Among 11 crystals of three elements, a crystal with a formation energy of -0.4926 eV/atom within 0.0800 eV/atom is sought. The candidates are calculated one after another with PBEsol+D3 in SIESTA. For each candidate, the mean nearest-neighbour distance obtained in earlier calculations is given in the table below.

| candidate | structure | mean nearest-neighbour distance (Å) |
|---|---|---|
| K3ZnH5 | I4/mcm | 2.1036 |
| Hg5TeSe4 | I-4m2 | 2.6745 |
| ZnCd2Te3 | Pm | 2.6953 |
| CdHg2Te3 | Cm | 2.7928 |
| KCdF3 | cubic perovskite | 2.3668 |
| MgZnO2 | R-3m | 2.1022 |
| In2PN | Cm | 2.2790 |
| GaIn6As7 | R3m | 2.5953 |
| LaAuO2 | R-3m | 2.1086 |
| Al2SbAs | P3m1 | 2.5215 |
| Al4AsP3 | P-43m | 2.3845 |

Among crystals of three elements, a larger mean nearest-neighbour distance has been found in earlier results to go mostly with a higher formation energy, and the selection was guided accordingly.

1. A value of -0.1412 eV/atom is found for the first candidate, CdHg2Te3.
2. To lower the result, a crystal with a smaller mean nearest-neighbour distance is selected: ZnCd2Te3 (2.6953 Å). Its calculation yields -0.2377 eV/atom.
3. Linear estimation based on the previous two results points to a mean nearest-neighbour distance of about 2.4378 Å. Accordingly, Al4AsP3, with 2.3845 Å, is calculated next, giving -0.5305 eV/atom.

The target of -0.4926 eV/atom is reached within the tolerance, and the search was completed after three runs with this crystal.